Calculations with HSE06 in VASP 6.6.1 were made, one candidate at a time, to find which of 10 crystals of space group Amm2 reached a band gap of 1.593 eV, within 0.100 eV. The structures used here had previously been relaxed with r2SCAN. Each candidate's mean atomic mass was available in advance and is shown in the table below.

| candidate | mean atomic mass (u) |
|---|---|
| HfPbO3 | 86.7 |
| AlGaIn2AsP3 | 61.8 |
| Ga4SbAs3 | 78.2 |
| Al2In2SbAs3 | 78.8 |
| KScZr2O6 | 36.2 |
| CdAu2GeTe4 | 136.2 |
| KHf2FeO6 | 54.8 |
| Al4SbAs3 | 56.8 |
| PtRu2W | 145.3 |
| In4SbAs3 | 100.7 |

Among crystals of space group Amm2, earlier results had shown that a higher mean atomic mass was mostly accompanied by a smaller band gap. I used this to choose the next candidate.

The first candidate was CdAu2GeTe4, whose band gap came out as 0.000 eV.

Since the result was too low, the next candidate was chosen with a lower mean atomic mass. This was In4SbAs3 (100.7 u), which gave 0.000 eV.

To bring the value up, the search moved to a lower mean atomic mass: AlGaIn2AsP3, with 61.8 u, gave 1.587 eV.

The search therefore ended with this crystal, which came within the tolerance of the target.